# Data on Ag2Au (C2/c): density versus share of Ag replaced by Pt

Calculations with r2SCAN in VASP were used to determine at which share of Ag replaced by Pt the density of Ag2Au (C2/c) comes to 20.28 g/cm³, within 0.40 g/cm³. Runs are available at 0, 25, 50, 75 and 100 % and at no other settings, which means the setting in question can only be one of these.

Starting at 25 %, the calculation gives 14.89 g/cm³. Since the value is too low and one run cannot indicate the direction, a second calculation is carried out at 50 %, with a result of 16.64 g/cm³. The result moved toward the target without reaching it, so the search goes on to 75 %, where the value is 18.45 g/cm³. The change went the right way but fell short, and a run further along, at 100 %, yields 20.28 g/cm³. This lies within the tolerance, so the search ends here after four runs.